I want to know at which pressure the shear modulus of CsBr (CsCl type) reaches 14 GPa, within 1 GPa. I answer this with PBEsol calculations in VASP. The available runs cover 0, 2, 4 and 8 GPa and nothing in between.

My first calculation is at 0 GPa. It gives 10 GPa. My first run used a setting at one end of the available range, and the value came out too low. That left only the settings on one side. I ran 2 GPa next, and it gave 14 GPa. That is close enough, so no further runs were needed.